To find a crystal among 13 crystals of space group R3m whose volume per atom equals 19.9 Å³ within 0.7 Å³, we calculated the volume per atom candidate by candidate using PBEsol in VASP 6.6.1.

As a guide to the search, the table below lists the mean atomic mass of each candidate, which is already known.

| candidate | mean atomic mass (u) |
|---|---|
| Cd4Hg4Te3Se4S | 124 |
| ZrHf2Nb2N5 | 70 |
| TiNbGeC | 56 |
| ZnBeSe2 | 58 |
| Ge6BiAs | 90 |
| Y2Sc2InN5 | 45 |
| Al2Cd4AgIr | 100 |
| GePb4TeSe4 | 134 |
| Cd5Te2SeS2 | 96 |
| SrHfBiSb | 149 |
| RbK2Au3Sb2 | 125 |
| Ni3Sn2IN | 79 |
| NaGaTeS | 63 |

Since earlier results for crystals of space group R3m show that a larger volume per atom is mostly found where the mean atomic mass is higher, the search was directed accordingly. The first candidate, NaGaTeS, gives a volume per atom of 29.5 Å³. This is above the target, so we turned to a crystal with a lower mean atomic mass, namely Y2Sc2InN5 (45 u), which gives 12.7 Å³. Going by a linear estimate through the last two results, the target lies at a mean atomic mass near 53 u. Among the remaining crystals, TiNbGeC is closest with 56 u, and it gives 13.7 Å³. As the value lies below the target, the search continued with ZnBeSe2, which has a higher mean atomic mass of 58 u and gives 19.6 Å³. This candidate is accordingly the crystal in question, which brought the search to an end.